Finding the thickness of a film with (110) faces that gives YAuPb (half-Heusler) a chosen density of states near the Fermi level

This section follows a search for the thickness of a film with (110) faces at which the density of states near the Fermi level of YAuPb (half-Heusler) equals 0.46 states/eV per atom within 0.01 states/eV per atom, using PBEsol in GPAW. The calculations can only be run at the following settings: 7.1, 9.5, 11.9 and 14.3 Å.

The search begins at 7.1 Å, where the value is 0.95 states/eV per atom. Since the first run, made at the end of the range, gave a value that was too high, every setting that could lower it lies on the same side. We take 11.9 Å next and find 0.46 states/eV per atom. This is within the tolerance of the target, so the search ends here.